For H4CN2O (P-42_1m), the pressure giving an effective hole mass of 4.61 mₑ within 0.03 mₑ is sought through r2SCAN+rVV10 calculations in VASP 6.6.1. The accessible settings are limited to 0, 2, 4 and 6 GPa.

The first run, at 6 GPa, gives 4.05 mₑ. An initial calculation at the limit of the range gave a value below the target. Only settings in one direction are therefore left, and 2 GPa follows with 4.33 mₑ.

Since the previous step did not go far enough, 0 GPa is tried and returns 4.62 mₑ. This value is within the tolerance, and the search stops here after three runs. By interpolation, a value of exactly 4.61 mₑ lies at about 0.07 GPa.

The complete sequence of calculations is summarized in the following table, in order of execution.

```
pressure (GPa)  hole mass (mₑ)
6                         4.05
2                         4.33
0                         4.62
```